# Selection of a crystal by shear modulus from crystals that contain magnesium

The task was to identify which of 10 crystals that contain magnesium has a shear modulus of 24.4 GPa within 4.0 GPa. The shear modulus was computed successively for individual candidates with r2SCAN+rVV10 in the unnamed plane-wave code.

Earlier calculations provide the formation energy for all candidates, as summarised below.

| candidate | formation energy (eV/atom) |
|---|---|
| MgZnCd2S2O2 (Amm2) | -1.38 |
| MgHfAl2O6 (P4/mmm) | -2.97 |
| MgCdH4O4 (C2/m) | -1.53 |
| MgTiO3 (R3c) | -3.28 |
| Mg3ZnO4 (R-3m) | -2.66 |
| MgHf2ZnO6 (R3) | -3.17 |
| Mg3ZnO4 (P4/mmm) | -2.67 |
| Mg2Zn3CdSe3S3 (P31m) | -1.06 |
| Mg3ZnO4 (Cmmm) | -2.67 |
| Mg3ZnO4 (Pm-3m) | -2.67 |

Among crystals that contain magnesium, a higher formation energy has mostly been found together with a lower shear modulus in earlier results, and the selection of candidates was guided accordingly.

For Mg3ZnO4 (Pm-3m), the first candidate, the calculation yields 121.3 GPa. Since the result is too high, Mg2Zn3CdSe3S3, whose formation energy is higher at -1.06 eV/atom, was calculated next, giving 22.5 GPa. As this value matches the target within the tolerance, the search ends with this crystal, after two runs in total.